## Share of Te replaced by Se needed for a chosen mean nearest-neighbour distance in MgZnTe2 (P3m1)

Which share of Te replaced by Se brings the mean nearest-neighbour distance of MgZnTe2 (P3m1) to 2.4924 Å within 0.0070 Å? Runs with PBEsol in VASP answer this. We can only run the calculations at 0, 16.7, 66.7, 83.3 and 100 %.

First run: 66.7 %, giving 2.5141 Å. This is too high. One run does not show which way to go, so we try 0 %. It gives 2.6717 Å. The linear estimate is about 76 %. We use 83.3 %, the nearest setting, and obtain 2.4924 Å. That matches 2.4924 Å within the tolerance, and the search is done.

All runs described above are listed here in order.

```
share replaced (%)	mean nearest-neighbour distance (Å)
66.7	2.5141
0	2.6717
83.3	2.4924
```